Which of 11 crystals that contain gallium comes to a minimum direct gap of 1.722 eV, within 0.070 eV, was determined through successive PBE calculations in VASP 6.6.1, one candidate per run.

Earlier calculations give the volume per atom for each candidate, as shown below.

```
candidate    structure  volume per atom (Å³)
AlGaSbP     I2_12_12_1                25.175
Sc4GaN5         I4/mmm                11.257
Ga2InN3         Cmc2_1                13.041
Ga2InP3             Cm                22.663
Al4GaN5            R3m                10.874
Ga2Te3              Cc                32.895
Sc2AlGa3N6          Cm                10.742
YGaPbO4           I4mm                13.726
AlGa3As2P2          Pm                22.210
AlGa2Sb3          Imm2                30.083
Ga2O3              R3m                10.672
```

The choice was guided by earlier results for crystals that contain gallium, in which a larger volume per atom usually accompanied a smaller minimum direct gap.

A calculation for Ga2InN3, the first candidate, yields 0.870 eV.

Since the value falls short of the target, the next candidate is Ga2O3, whose volume per atom is smaller at 10.672 Å³. Its result is 1.693 eV.

Its result meets the target of 1.722 eV within the tolerance, which identifies it as the crystal sought.